Among 14 crystals that contain gallium, we look for one whose effective electron mass lies within 0.03 mₑ of 0.78 mₑ. The calculations use VASP 6.6.1 at the PBE level, one candidate at a time.

Values of band gap from earlier calculations are available for all candidates:

| candidate | band gap (eV) |
|---|---|
| ScAlGaBN4 (Aem2) | 2.806 |
| Al2Ga3SbN6 (Cm) | 0.361 |
| GaBP2 (I2_12_12_1) | 0.912 |
| Ga4InN5 (R3m) | 0.521 |
| TaGaO4 (Pmc2_1) | 2.938 |
| Mg2Ga3InO8 (R-3m) | 2.528 |
| ScAlGa2As4 (Pc) | 0.689 |
| K3GaP2 (C2/c) | 1.276 |
| Al2Ga3Sb2As3 (Imm2) | 0.308 |
| Sc2AlGa3N6 (P2/m) | 0.430 |
| Al2GaAs3 (P3m1) | 0.936 |
| YGa2InO6 (Cm) | 1.967 |
| Al3GaP2N2 (Pm) | 0.645 |
| Sc2GaInS6 (P-3m1) | 0.404 |

In earlier results for crystals that contain gallium, crystals whose band gap is larger mostly have an effective electron mass that is larger as well. This trend steers the search.

First, Sc2AlGa3N6 is calculated, giving 0.24 mₑ.

The last result is short of the target, so the search moves to Mg2Ga3InO8, which has a larger band gap (2.528 eV). It returns 0.27 mₑ.

Too low. The next choice is TaGaO4, whose band gap of 2.938 eV is larger, and it yields 0.78 mₑ.

The value is close enough to 0.78 mₑ, so this is the crystal required.